The task is to find a crystal among 11 crystals that contain hafnium whose bulk modulus is 138.6 GPa. A deviation of 4.0 GPa is allowed. We calculate one candidate after another with PET-OMat-S in UPET.

For each candidate, the formation energy is already known from previous calculations. The table collects them.

| candidate | structure | formation energy (eV/atom) |
|---|---|---|
| Hf3Fe8W | P3m1 | -0.21 |
| ZrHf2BCN | Pc | -1.14 |
| Hf6C5N | C2/m | -1.19 |
| HfMoP2 | Imm2 | -0.90 |
| Hf2Ni8As3P | Amm2 | -0.56 |
| Zr3HfN4 | P4/mmm | -1.81 |
| Zr3Hf2CN4 | I4mm | -1.66 |
| HfTaNb4N6 | P3m1 | -1.07 |
| HfZnN2 | I4_1/amd | -0.98 |
| ZrHf2TaSi8 | C222 | -0.48 |
| HfTiCo4Si4 | Cmmm | -0.68 |

The choice is guided by earlier results for crystals that contain hafnium. In those, the formation energy and the bulk modulus mostly move in opposite directions. A higher formation energy therefore points to a lower bulk modulus.

First comes Hf3Fe8W. The calculated bulk modulus is 123.1 GPa. The result is below the target. The next candidate should have a lower formation energy. We take ZrHf2TaSi8, whose formation energy is -0.48 eV/atom. It gives 139.8 GPa. The tolerance is met. We have found the crystal we were looking for.